Screening crystals that contain carbon for a target mean nearest-neighbour distance

Aim: a crystal among 11 crystals that contain carbon with a mean nearest-neighbour distance of 2.0660 Å, within 0.0300 Å. Method: r2SCAN-L in VASP 6.6.1, one candidate at a time.

I use the known mean atomic mass of each candidate, given in this table:

| candidate | structure | mean atomic mass (u) |
|---|---|---|
| HfV2SiC4 | P3m1 | 44.56 |
| Zr2HfSiC4 | P3m1 | 54.63 |
| NbWSi2C4 | P3m1 | 47.62 |
| Sn7C | P-43m | 105.37 |
| CsAlC2O6 | R-3 | 27.99 |
| LiAlC2O6 | R-3 | 15.39 |
| VWSi2C4 | P3m1 | 42.37 |
| HfMoSi2C4 | P3m1 | 47.33 |
| TaWSi2C4 | P3m1 | 58.63 |
| ScNbC2 | R-3m | 40.47 |
| TaMoCN | Pmm2 | 75.73 |

Earlier results for crystals that contain carbon show that those with a higher mean atomic mass mostly have a larger mean nearest-neighbour distance. I use this to guide the choice of the next candidate. The first candidate is NbWSi2C4, which gives 1.9403 Å. The last value is too low. I continue with Zr2HfSiC4, whose mean atomic mass of 54.63 u is higher, and get 2.0613 Å. This crystal is the one I was looking for, so the search ends here.